### Finding the biaxial strain in the (001) plane that gives Ga3AlN4 (Pm) the wanted minimum direct gap

Goal: a minimum direct gap of 3.82 eV for Ga3AlN4 (Pm), within 0.01 eV, by tuning the biaxial strain in the (001) plane. Calculations: G0W0@PBE in VASP. The structures are not relaxed at this level. I took them from a PBEsol relaxation done beforehand. The settings open to me are -2.25, -1.5, -0.75 and 0 %, and nothing else.

Run 1 at 0 %: 3.67 eV.
My starting point was already at the end of the range, and the result there was too low. That leaves only one direction to go, so the next run was −0.75 %, which gave 3.75 eV.
The linear estimate from the last two runs is about −1.41 %. I used −1.5 %, the closest setting, and got 3.82 eV.
Close enough to 3.82 eV. Search done.

Here are all the runs described above, in the order I made them.

```
strain (%),minimum direct gap (eV)
0,3.67
-0.75,3.75
-1.5,3.82
```